### Searching crystals that contain cadmium for a given transverse speed of sound

The search covers 12 crystals that contain cadmium. For each candidate, SIESTA 5.4.2 calculates the transverse speed of sound with PBEsol+D3(BJ). The target is 2.66 km/s, with a tolerance of 0.04 km/s. For each candidate, the volume per atom is already known from earlier calculations. The table shows these values.

```
candidate          structure  volume per atom (Å³)
Mg3CdS4                P-43m                  22.9
NaCdF3      cubic perovskite                  16.3
Cd2HgSe3                P3m1                  27.3
HgCdSe2                P-4m2                  27.4
Cd4HgSe5               I-4m2                  28.1
MgCdTe2                P-4m2                  33.1
MgCd3S4                P-43m                  23.9
Cd3HgSe2S2              Pmm2                  26.1
CdSe             zinc blende                  27.0
CdSnO3                   R32                  12.9
MgCd3Se2S2               R3m                  25.4
MgCdSe2                P-4m2                  26.9
```

In earlier results for crystals that contain cadmium, the volume per atom and the transverse speed of sound mostly move in opposite directions. Candidates with a larger volume per atom are therefore expected to have a lower transverse speed of sound. This guides the choice. The first candidate is Mg3CdS4. Its transverse speed of sound comes out as 2.36 km/s. The value is too low. NaCdF3 is calculated next, because its volume per atom of 16.3 Å³ is smaller. The result is 2.11 km/s. The result for NaCdF3 moved away from the target, against the rule of thumb. So the volume per atom is not all that counts. The search continues. Since the value is too low, the next crystal needs a smaller volume per atom. CdSnO3 has a volume per atom of 12.9 Å³. Its calculated value is 2.66 km/s. This is the crystal the search was looking for. It was found after three runs.